## Finding the share of In replaced by Al that gives In3AsP2 (Cm) a target volume per atom

At which share of In replaced by Al does the volume per atom of In3AsP2 (Cm) reach 22.722 Å³, within 0.300 Å³? You answer this with PBE calculations in CP2K. You can run the calculation only at 0, 33.3, 50, 83.3 and 100 %.

The first run, at 50 %, gives 24.516 Å³. That is too high, and one run does not show which way to go, so the second run uses 33.3 %. It gives 25.550 Å³. Drawing a straight line through the last two results puts the target near 79 %. The run at 83.3 %, the nearest setting, gives 22.665 Å³. The value is within the tolerance, and the search ends after three runs.